Using r2SCAN in VASP 6.6.1, we searched for the thickness of a film with (10-10) faces giving a mean nearest-neighbour distance of 3.090 Å for NaLaTe2 (R-3m), to within 0.003 Å. Only the settings 4, 5.3, 6.6 and 7.9 Å were accessible to the calculations.

At 6.6 Å, the first result was 3.058 Å. The value was below the target, and the direction was not yet known, so we tried 5.3 Å next. This gave 3.049 Å. The direction was wrong, so we turned to 7.9 Å on the opposite side. This gave 3.091 Å. The value was within the tolerance, which ended the search.

The runs are listed below in the order in which they were done.

<table>
<tr><th>thickness (Å)</th><th>mean nearest-neighbour distance (Å)</th></tr>
<tr><td>6.6</td><td>3.058</td></tr>
<tr><td>5.3</td><td>3.049</td></tr>
<tr><td>7.9</td><td>3.091</td></tr>
</table>